Using r2SCAN in the unnamed code, I searched for the thickness of a film with (11-20) faces at which the calculated surface energy of Al2CS (R3m) equals 1.294 J/m² to within 0.008 J/m². Calculations can be carried out only at the following settings: 5.2, 6.9, 8.7 and 10.4 Å.

The initial calculation at 5.2 Å resulted in 1.456 J/m². Starting from an extreme setting gave a value that was too high. With every remaining setting on one side, 8.7 Å was tried next, and the result was 1.311 J/m². The last step moved in the right direction but not far enough, so I went on to 10.4 Å, which gave 1.291 J/m². The result agrees with the target within the tolerance, and the search was complete after three runs.